Search over biaxial strain in the (0001) plane for a given in-plane stress of HfTi2W3N6 (P3m1)

Which biaxial strain in the (0001) plane brings the in-plane stress of HfTi2W3N6 (P3m1) to -6.836 GPa, within 1.000 GPa? Calculations with r2SCAN, done in VASP 6.6.1, settle this. Calculations can be done at -2, -1, +1 and +2 % and at no other setting.

Run 1 is at +1 %. It gives 5.993 GPa. The value so far is too high. Since more stretching needs more tensile stress, the next setting is -2 %. It gives -14.004 GPa.

A linear estimate from the last two runs gives about -0.9 %. The run is made at -1 %, the nearest setting. Result: -6.632 GPa. This is within the tolerance. The search ends.